Which pressure brings the volume per atom of Sr2HfTiO6 (P4/mmm) to 11.82 Å³, give or take 0.03 Å³? Runs with LDA in VASP settle it. The available runs cover 0, 4, 8 and 12 GPa and nothing in between.

At 0 GPa, the first calculation yields 12.48 Å³.

So far the result is too high, and pressure lowers the volume per atom. That points the search toward 4 GPa, where the value becomes 12.24 Å³.

Drawing a straight line through the last two points puts the target near 11.0 GPa. The closest setting we can use is 12 GPa, and it yields 11.82 Å³.

With the target reached within the tolerance, no further runs are needed. In total the search took three runs.